Finding the strain along [001] under uniaxial stress at which BaSrHfTiO6 (Pmmm) reaches a chosen transverse strain

Calculations with PBEsol in SIESTA are used to find out which strain along [001] under uniaxial stress brings the transverse strain of BaSrHfTiO6 (Pmmm) to 0.201 %, to within 0.040 %. Calculations can only be carried out at the following settings: -1.5, -0.75, +0.75 and +1.5 %.

A first run is made at +1.5 %, and it gives -0.343 %. The current result is too low. From physics it is known that a crystal that is stretched in one direction usually shrinks across it. Following this, the next run used +0.75 % and gave -0.175 %. A linear estimate from the last two runs gives about -0.93 %. The next run is therefore made at -0.75 %, the nearest available setting, and gives 0.183 %. The result is within the tolerance, so the search is complete after three runs.